We wish to determine the pressure for which GaN (P-6m2) has a density of 7.18 g/cm³, allowing a tolerance of 0.02 g/cm³. Each trial is a calculation with PBEsol, carried out in the unnamed code. Calculations are available only at the following settings: -2, -1, 0, 0.3, 0.7, 1.5, 3, 5 and 7.5 GPa.

We begin at 0 GPa, which yields 7.00 g/cm³.

We know from physics that pressure raises the density. With the present value too low, the appropriate next setting is 1.5 GPa, and the calculation there gives 7.05 g/cm³.

Drawing a straight line through the two most recent points, we expect the target at roughly 5.40 GPa. The closest setting we can use is 5 GPa. It gives 7.17 g/cm³.

The result therefore meets the target within the tolerance. In total, three runs were needed.